Target: a bulk modulus of 56.72 GPa, within 2.00 GPa. Candidates: 9 crystals that contain magnesium. Method: BEEF-vdW in VASP 6.6.1, one calculation at a time. From earlier calculations, the mean nearest-neighbour distance is known for every candidate. It is listed below.

```
candidate    structure  mean nearest-neighbour distance (Å)
MgHf3N4          Pm-3m                               2.2516
Mg3ZnSi2         Pn-3m                               2.7109
MgSn3C4N8         R-3m                               1.5437
Mg2AlAgSe4       I-42m                               2.5048
MgSnPbTe3         P3m1                               3.1461
MgZn7Si4         P-43m                               2.5794
Mg2Al2Te2S3      P-3m1                               2.4496
MgZn3C4N8         R-3m                               1.4783
MgSnPbS3          P3m1                               2.8250
```

Earlier results for crystals that contain magnesium show a trend. Those with a larger mean nearest-neighbour distance mostly have a lower bulk modulus. This guides the choice.

Start with MgHf3N4. Result: 244.32 GPa. Too high. Next comes a crystal with a larger mean nearest-neighbour distance, MgSnPbTe3 (3.1461 Å). Result: 38.56 GPa. The value falls short. The choice moves to a smaller mean nearest-neighbour distance: MgSnPbS3, at 2.8250 Å. It gives 56.82 GPa. This crystal matches the target 56.72 GPa. The search stops after three runs.